To find which of 11 crystals of space group Pm-3m that contain carbon reaches a Grüneisen parameter of 1.4 within 0.1, we ran PET-OMAD-S calculations in UPET 0.3.1, one candidate at a time. Earlier calculations had given the bulk modulus for every candidate, as shown in the following table.

| candidate | bulk modulus (GPa) |
|---|---|
| Y3InC | 78.7 |
| Y3TlC | 78.1 |
| Hf3TaC4 | 253.7 |
| Y3PbC | 78.8 |
| Zr4CN3 | 231.6 |
| Ti3InC | 146.7 |
| Zr3TiC4 | 216.2 |
| Ti4CN3 | 280.2 |
| Y3AlC | 79.3 |
| Sc3SnC | 103.2 |
| Hf4CN3 | 260.2 |

We used a trend from earlier results for crystals of space group Pm-3m that contain carbon: those with a higher bulk modulus mostly have a larger Grüneisen parameter. We started with Ti4CN3, which gave 1.7. Since the result was too high, we chose Zr4CN3, with a lower bulk modulus (231.6 GPa). Its result was 1.7. This was too high, so a crystal with a lower bulk modulus came next: Ti3InC, whose bulk modulus is 146.7 GPa. It gave 1.4. This was the crystal we were looking for, so the search ended after three runs.